Calculations with PBEsol in GPAW 26.7.0 are used to find at which strain along [0001] under uniaxial stress the mean nearest-neighbour distance of Al5CuAg4 (P-6m2) comes to 2.6842 Å, within 0.0020 Å. Calculations can be done at -2.25, -1.5, -0.75 and 0 % only.

We start at -2.25 %. The result is 2.6752 Å.

The current result is too low. It is known that stretching a crystal usually moves its atoms apart. This points to -0.75 %, which gives 2.6954 Å.

A straight line through the last two runs reaches the target at about -1.58 %. The nearest available setting is -1.5 %. It gives 2.6852 Å.

The target is met within the tolerance, and the search is complete.

Table of all runs, in the order carried out:

```
strain (%),mean nearest-neighbour distance (Å)
-2.25,2.6752
-0.75,2.6954
-1.5,2.6852
```